Biaxial strain in the (0001) plane as a control on the Fermi velocity of TiCrSiN (R3m)

This search targets a Fermi velocity of 2.257 ×10⁵ m/s, within 0.005 ×10⁵ m/s, for TiCrSiN (R3m). The variable is the biaxial strain in the (0001) plane, and PBEsol calculations in GPAW supply each value. Only the settings -2, -1, 0, +1 and +2 % enter the calculations, so the answer must come from among them.

The search starts at 0 %, where the result is 2.207 ×10⁵ m/s. We need a second point to find the direction, as the result is too low. At −1 %, the calculation yields 2.232 ×10⁵ m/s. From the last two runs, a linear estimate gives about −2.0 %. The nearest setting we can use is −2 %, which yields 2.255 ×10⁵ m/s. This is within the tolerance of the target value, so the search ends.